The question here is which of the 13 crystals of two elements comes to an effective electron mass of 0.568 mₑ, to within 0.030 mₑ. Calculations are done one candidate at a time, with mBJ in VASP. The calculations use structures previously relaxed with a different method, PBEsol.

Earlier calculations give the following values of band gap for the candidates:

```
candidate     structure  band gap (eV)
InP         zinc blende           1.62
Na2O       antifluorite           5.12
ZnF2             rutile           6.58
InF3               R-3c           7.85
Ta2O5              C2/c           4.37
AlN            wurtzite           5.35
SiC                P3m1           2.71
Al2O3              C2/m           6.51
HfO2           P4_2/nmc           6.40
CaC2             I4/mmm           2.59
Cs2S               Pnma           3.80
InP            wurtzite           1.71
AlF3               R-3c          11.30
```

Earlier results for crystals of two elements show that those with a larger band gap mostly have a larger effective electron mass, and this guided the choice of candidates.

1. Starting with Al2O3, the calculated effective electron mass is 0.430 mₑ.
2. To bring the value up, a candidate with a larger band gap is needed. InF3, whose band gap is 7.85 eV, gives 0.661 mₑ.
3. Draw a straight line through the last two results. It reaches the target near a band gap of 7.31 eV. The closest remaining candidate is ZnF2 (6.58 eV), and it gives 0.565 mₑ.

The search ends with this crystal, whose result is within the tolerance.